Using GPAW with TASK, we vary the biaxial strain in the (11-20) plane for CdS (wurtzite) until its minimum direct gap comes to 2.67 eV, within 0.01 eV. The crystal structures had been relaxed with r2SCAN before these calculations. Runs are possible only at 0, +0.5, +1 and +1.5 %, so the answer is limited to these settings.

Starting from +1.5 %, the calculation returns 2.54 eV. Run one was made at the edge of the available settings. Its value was too low, which leaves settings on one side only. Setting +0.5 % comes next and gives 2.63 eV. From the last two runs, a linear estimate gives +0.06 %. At 0 %, the closest available setting, the result is 2.67 eV. That meets the target of 2.67 eV within the tolerance. The search ends after three runs.